## A target ionisation energy among films with (010) faces

The question: which of 13 films with (010) faces has an ionisation energy of 5.422 eV, within 0.060 eV? The ionisation energy is calculated with LDA in VASP, for one candidate at a time. Below is the band gap for each candidate. These values come from earlier calculations.

<table>
<tr><th>candidate</th><th>crystal structure</th><th>film</th><th>band gap (eV)</th></tr>
<tr><td>SiSn(010)</td><td>Imm2</td><td>4.2 Å, H-capped</td><td>0.572</td></tr>
<tr><td>ScInCu2O4(010)</td><td>C2/m</td><td>8.1 Å</td><td>0.846</td></tr>
<tr><td>AlIn2As2P(010)</td><td>Cm</td><td>6.2 Å</td><td>0.398</td></tr>
<tr><td>AlIn2Sb2As(010)</td><td>Imm2</td><td>13.2 Å</td><td>0.472</td></tr>
<tr><td>CeRhAs(010)</td><td>Pnma</td><td>4.3 Å</td><td>0.205</td></tr>
<tr><td>GaIn2AsP2(010)</td><td>Imm2</td><td>6.1 Å</td><td>0.307</td></tr>
<tr><td>Li3Zn2SbO6(010)</td><td>C2/m</td><td>13.4 Å</td><td>2.504</td></tr>
<tr><td>GeSnTe2(010)</td><td>Cm</td><td>4.3 Å</td><td>0.407</td></tr>
<tr><td>GaAlAs2(010)</td><td>Cm</td><td>11.9 Å</td><td>1.261</td></tr>
<tr><td>Zn2CdHg2Te5(010)</td><td>Cm</td><td>8.8 Å</td><td>1.143</td></tr>
<tr><td>HfSnS3(010)</td><td>Pnma</td><td>7.4 Å</td><td>1.453</td></tr>
<tr><td>V2O5(010)</td><td>Pmmn</td><td>5.8 Å</td><td>1.023</td></tr>
<tr><td>CdSb(010)</td><td>Pbca</td><td>4.1 Å</td><td>0.857</td></tr>
</table>

Earlier work on films with (010) faces helps here. In those crystals, the ionisation energy mostly rises as the band gap rises. So we pick candidates accordingly.

1. First up is HfSnS3(010), with a result of 6.078 eV.
2. This is above the target. Next comes CdSb(010), whose band gap is smaller: 0.857 eV. It gives 4.697 eV.
3. A straight line through the last two results puts the target at a band gap of about 1.170 eV. Of the candidates left, Zn2CdHg2Te5(010) comes nearest, at 1.143 eV, and it gave 5.208 eV.
4. The last two results, joined by a straight line, point to a band gap of roughly 1.263 eV. Next: GaAlAs2(010) (1.261 eV), result 5.405 eV.

This is the crystal we were looking for.